**Finding the biaxial strain in the (100) plane at which CuBSe2 (I-42d) reaches a given volume per atom**

The task is to determine at which biaxial strain in the (100) plane the volume per atom of CuBSe2 (I-42d) comes to 16.86 Å³ within 0.01 Å³. Each run is an HSE06 calculation in VASP 6.6.1. The setting cannot be varied freely here, because results can be obtained at -0.5, 0, +0.5 and +1 % and at no other values.

The first run, at 0 %, gives 16.96 Å³.

So far the value is too high. Since stretching a crystal usually gives it more volume, the next setting should lie on the side that corrects this, and we therefore try -0.5 %, which gives 16.86 Å³. That settles it: -0.5 % gives 16.86 Å³, which meets the target of 16.86 Å³ after two runs.